The question here is which biaxial strain in the (001) plane brings the volume per atom of Nb2WMo (Pmm2) to 16.76 Å³ within 0.02 Å³, and we address it with MACE-MPA-0 in MACE 0.3.16. Because the runs could be performed only at -1, 0, +1 and +2 %, the search for the wanted value is restricted to these settings.

We begin at 0 %, which yields 16.91 Å³. The value so far was too high. Because stretching a crystal usually gives it more volume, the next run used -1 %, which gave 16.77 Å³. This lies within the tolerance, so the search ends here.